Target: a surface energy of 0.90 J/m² (tolerance 0.03 J/m²) among 11 films that contain cadmium. I run r2SCAN in the unnamed plane-wave code on one candidate after another.

The mean nearest-neighbour distance of every candidate is known from earlier calculations. I list them here.

```json
[
  {"candidate": "Mg2ZnCdSe4(100)", "crystal structure": "I-42m", "film": "5.9 Å", "mean nearest-neighbour distance (Å)": 2.3975},
  {"candidate": "Zn2Cd2SeS3(11-20)", "crystal structure": "R3m", "film": "6.0 Å", "mean nearest-neighbour distance (Å)": 2.3742},
  {"candidate": "Cd2SiSnP4(100)", "crystal structure": "I-4", "film": "11.5 Å", "mean nearest-neighbour distance (Å)": 2.3592},
  {"candidate": "Cd5SeS4(11-20)", "crystal structure": "R3m", "film": "8.3 Å", "mean nearest-neighbour distance (Å)": 2.4984},
  {"candidate": "Mg3Zn2CdO6(10-10)", "crystal structure": "P31m", "film": "14.9 Å", "mean nearest-neighbour distance (Å)": 1.9593},
  {"candidate": "MgZn2Cd2Te5(11-20)", "crystal structure": "R3m", "film": "6.7 Å", "mean nearest-neighbour distance (Å)": 2.6781},
  {"candidate": "CsCd4As3(11-20)", "crystal structure": "R-3m", "film": "11.2 Å", "mean nearest-neighbour distance (Å)": 2.7921},
  {"candidate": "MgCdTe2(11-20)", "crystal structure": "P3m1", "film": "11.4 Å", "mean nearest-neighbour distance (Å)": 2.7705},
  {"candidate": "CdO(10-10)", "crystal structure": "wurtzite", "film": "9.4 Å", "mean nearest-neighbour distance (Å)": 2.1305},
  {"candidate": "Be3CdSeS3(11-20)", "crystal structure": "R3m", "film": "5.4 Å", "mean nearest-neighbour distance (Å)": 2.1379},
  {"candidate": "ZnCdTe2(010)", "crystal structure": "Cm", "film": "8.8 Å", "mean nearest-neighbour distance (Å)": 2.6563}
]
```

For films that contain cadmium, earlier results suggest that the surface energy is mostly lower where the mean nearest-neighbour distance is larger. I pick candidates on that basis.

The first crystal I calculate is ZnCdTe2(010), with a surface energy of 0.27 J/m². Too low. I switch to a smaller mean nearest-neighbour distance, choosing Be3CdSeS3(11-20) at 2.1379 Å: 0.34 J/m². That is below the target. I move to a smaller mean nearest-neighbour distance and take Mg3Zn2CdO6(10-10) (1.9593 Å), which gives 1.29 J/m². Drawing a straight line through the last two points, I expect the target near a mean nearest-neighbour distance of 2.0326 Å. I take CdO(10-10) (2.1305 Å) and get 0.90 J/m². This crystal meets the target of 0.90 J/m², and the search is over.